Using MACE-MPA-0+D3(BJ) in MACE 0.3.16, we search for the biaxial strain in the (100) plane that gives Ga2PN (Pm) an in-plane stress of −1.435 GPa, within 0.300 GPa. At settings other than -2, -1, +1 and +2 %, no runs could be done.

We start at +2 %, which gives 2.901 GPa. Up to this point the value was too high. It is known that more stretching needs more tensile stress, so the search moved to −1 % and obtained −1.468 GPa. The result lies close enough to −1.435 GPa to count as a match, and the search stopped here. An interpolation between the runs gives about −0.98 % as the setting for exactly −1.435 GPa.